Of 14 crystals that contain nickel, the one whose transverse speed of sound equals 2.7 km/s to within 0.1 km/s is to be identified. Calculations are done singly, with MACE-MPA-0 using MACE.

Earlier calculations provide the mean nearest-neighbour distance for every candidate, as given in the following table.

| candidate | structure | mean nearest-neighbour distance (Å) |
|---|---|---|
| TiFeCoNi | Pmm2 | 2.532 |
| MnFeNi6 | Fm-3m | 2.517 |
| CoNi6Sn | P4/mmm | 2.510 |
| MnAl5Co2Ni2 | P4/mmm | 2.486 |
| Ti2AlNiCu12 | Fmm2 | 2.550 |
| CoNi3PtGe | P3m1 | 2.402 |
| CoNi4Si10 | R-3m | 2.335 |
| NiAuSnBi | P3m1 | 2.689 |
| FeNiW4B4 | C2/m | 2.100 |
| NiIr | Fd-3m | 2.640 |
| Ti3Ni5 | Amm2 | 2.494 |
| In8NiAu | C222 | 2.737 |
| Co2Ni2RuSi10 | R3m | 2.330 |
| NiO | R-3m | 2.125 |

For crystals that contain nickel, previous results indicate that the transverse speed of sound is mostly lower when the mean nearest-neighbour distance is larger. This is used to order the candidates.

1. The search began with CoNi4Si10. Its transverse speed of sound came out as 3.4 km/s.
2. The value lies above the target. The next calculation was for MnAl5Co2Ni2, which has a larger mean nearest-neighbour distance (2.486 Å), and the result was 3.7 km/s.
3. Against expectation, MnAl5Co2Ni2 gave a result further from the target. The mean nearest-neighbour distance does not account for everything, and the search goes on. As the value is too high, the search moved to a larger mean nearest-neighbour distance, choosing NiAuSnBi (2.689 Å). The calculation gave 1.6 km/s.
4. The straight line through the two latest results met the target at a mean nearest-neighbour distance of about 2.583 Å, and Ti2AlNiCu12, at 2.550 Å, was the nearest candidate left. It gave 2.5 km/s.
5. Drawing a straight line through the previous two results pointed to a mean nearest-neighbour distance of about 2.519 Å. Among those left, MnFeNi6 (2.517 Å) was closest. Its result was 3.5 km/s.
6. The result exceeds the target. The next candidate is therefore TiFeCoNi, whose mean nearest-neighbour distance is larger at 2.532 Å. Its result was 2.7 km/s.

This identifies the crystal in question, and no further candidates were examined.